# The mean nearest-neighbour distance of crystals that contain oxygen and the search for a target value

We look among 10 crystals that contain oxygen for a mean nearest-neighbour distance of 2.09 Å within 0.01 Å, calculating one candidate after another with SevenNet-0+D3(BJ) in SevenNet. Candidates with their known mean atomic mass:

| candidate | structure | mean atomic mass (u) |
|---|---|---|
| LaY3Zr4O14 | R-3m | 45.2 |
| Sc4ZrTi2O12 | R-3 | 29.4 |
| AlGa2InO6 | R3 | 37.7 |
| ZrHfO4 | C2/m | 55.6 |
| PbGeO3 | cubic perovskite | 65.6 |
| Y2Si2O7 | C2/m | 31.5 |
| Sr4Zr3SnO12 | P4/m | 46.7 |
| BaSrZrTiO6 | P4/n | 46.0 |
| Zr3HfO8 | P-4m2 | 48.3 |
| CaZrAl2O6 | R32 | 28.1 |

The choice is guided by earlier results for crystals that contain oxygen: a higher mean atomic mass mostly means a larger mean nearest-neighbour distance.

The first candidate is Y2Si2O7, with a mean nearest-neighbour distance of 1.75 Å. Too low. Next is PbGeO3, whose mean atomic mass is higher (65.6 u). Result: 2.09 Å. This matches 2.09 Å within the tolerance, so this crystal is the one looked for.